# Targeting a prescribed in-plane stress of SiC (R3m) via the biaxial strain in the (0001) plane

The target is an in-plane stress of 7.0 GPa ± 1.0 GPa for SiC (R3m). The biaxial strain in the (0001) plane is varied and each setting is evaluated with MACE-MPA-0 in MACE. Calculations are available only at the following settings: -2.4, -1.2, +1.2 and +2.4 %.

The search starts at -1.2 %, giving -7.1 GPa. It is known that more stretching needs more tensile stress. As the value so far is too low, the search moves to +2.4 %, which gives 12.8 GPa. From a straight line through the last two runs, the target lies at about +1.4 %. The run at +1.2 %, the closest available setting, gives 6.7 GPa. This agrees with the target within the tolerance. The search ends after three runs.

The runs, in chronological order, are summarized in the following table.

```
strain (%)  in-plane stress (GPa)
-1.2                         -7.1
2.4                          12.8
1.2                           6.7
```